We searched 15 crystals of three elements for a Debye temperature of 514.2 K within 20.0 K, calculating one candidate at a time with MACE-MPA-0+D3(BJ) in MACE. Listed below is the mean atomic mass of each candidate, already known:

```
candidate	mean atomic mass (u)
NaLiS2 (P-6m2)	23.5
Al3BiAs2 (Imm2)	73.3
Zn3Te2S (Cmc2_1)	80.6
Si3Pb3N8 (P-6)	58.4
MgGeO3 (Pnma)	29.0
Y7AlN8 (Cm)	47.6
AlGa5As6 (C222)	68.8
HfGeO4 (Pc)	52.5
Ce3TiO8 (C2/m)	49.7
Sc3In2N5 (R-3m)	43.5
ZrZnO3 (R3c)	40.9
GdGaO3 (R3c)	55.0
Ga5AsP4 (Cm)	54.7
Al4As3P (P-43m)	45.5
NbAu3Se4 (P-43m)	125.0
```

For crystals of three elements, earlier results mostly pair a higher mean atomic mass with a lower Debye temperature, and this guides the search. The search begins with Ga5AsP4, at 372.0 K. Too low. Next is MgGeO3, with the lower mean atomic mass of 29.0 u, giving 753.8 K. A straight line through the last two results puts the target at a mean atomic mass of about 45.1 u. Closest among those left is Al4As3P (45.5 u), which gives 393.2 K. By a straight line through the last two results, the target lies at a mean atomic mass of about 40.0 u. The closest remaining crystal, ZrZnO3 (40.9 u), gives 487.8 K. No untried candidate has a mean atomic mass between 29.0 u and 40.9 u, the range indicated by the results and the search rule. The search therefore ends after four runs without a match, with ZrZnO3 closest at 487.8 K.